Screening of crystals that contain lanthanum for minimum direct gap

Among 12 crystals that contain lanthanum, a crystal is sought whose minimum direct gap equals 0.7 eV, within 0.1 eV. Each candidate is calculated in turn with rev-vdW-DF2 in VASP 6.6.1. The following table lists the mean nearest-neighbour distance of each candidate, known from earlier calculations.

\begin{tabular}{lr}
\hline
candidate & mean nearest-neighbour distance (Å) \\
\hline
LaTeCl (P6\_3mc) & 3.01 \\
La2GeI2 (R-3m) & 3.16 \\
LaYO3 (P3m1) & 2.32 \\
LaScO3 (P-6m2) & 2.22 \\
La2GeCl2 (R-3m) & 2.97 \\
LaScO3 (cubic perovskite) & 2.19 \\
LaScO3 (P2/m) & 2.19 \\
La2GeBr2 (R-3m) & 3.07 \\
LaScO3 (Pnma) & 2.16 \\
LaNbPb2O6 (Pmm2) & 2.09 \\
LaTaPb2O6 (Pmm2) & 2.10 \\
LaAgNCl (R3m) & 2.60 \\
\hline
\end{tabular}

Guided by earlier results for crystals that contain lanthanum, in which a larger mean nearest-neighbour distance mostly came with a smaller minimum direct gap, the search picks its candidates accordingly.

The search starts with LaAgNCl, whose minimum direct gap is found to be 2.3 eV.

The value is above the target. Moving to a larger mean nearest-neighbour distance, the search turns to La2GeI2 (3.16 Å), which gives 0.4 eV.

According to a linear estimate from the last two results, the target corresponds to a mean nearest-neighbour distance of about 3.07 Å. The nearest remaining candidate is La2GeBr2, at 3.07 Å, which yields 0.4 eV.

A smaller mean nearest-neighbour distance is needed after this low result, and La2GeCl2, at 2.97 Å, is calculated next, giving 0.5 eV.

The search ended without a match. Based on the results gathered and the rule that guided the search, the wanted crystal was expected to have a mean nearest-neighbour distance between 2.60 Å and 2.97 Å, yet none of the untried candidates fell within that range. The closest result was that of La2GeCl2, at 0.5 eV.